Find one of 13 crystals that contain fluorine whose minimum direct gap is 2.972 eV, within 0.200 eV. You compute the candidates one after another using r2SCAN in the unnamed plane-wave code. The structures come from an earlier relaxation with PBEsol, not with the method used here.

You start from the known mean atomic masses of the candidates, listed below.

| candidate | structure | mean atomic mass (u) |
|---|---|---|
| LaYO2F2 | R3m | 49.6 |
| CsKAs2F12 | P-1 | 34.4 |
| SrCa2F6 | P-3m1 | 31.3 |
| Na2BrF | R-3m | 36.2 |
| RbKBi2F8 | P2/m | 57.9 |
| CaF2 | P4/mmm | 26.0 |
| Sc2Pb3O5F2 | I4/mmm | 69.1 |
| Ag2AsO3F | C2/c | 51.1 |
| RbKAs2F12 | P-1 | 31.4 |
| Sr2CaF6 | Immm | 36.6 |
| CaF2 | fluorite | 26.0 |
| LuYO2F2 | R3m | 55.6 |
| CaF2 | Pmc2_1 | 26.0 |

We pick candidates with a simple rule that holds for crystals that contain fluorine: a higher mean atomic mass usually comes with a smaller minimum direct gap.

The search begins with CsKAs2F12. The calculation yields a minimum direct gap of 6.317 eV. To bring the value down, you take LuYO2F2, with a higher mean atomic mass (55.6 u), and obtain 5.649 eV. Too high, so you choose Sc2Pb3O5F2, whose mean atomic mass is higher at 69.1 u. The calculation gives 2.860 eV. The value is close enough to 2.972 eV, so this crystal is the answer.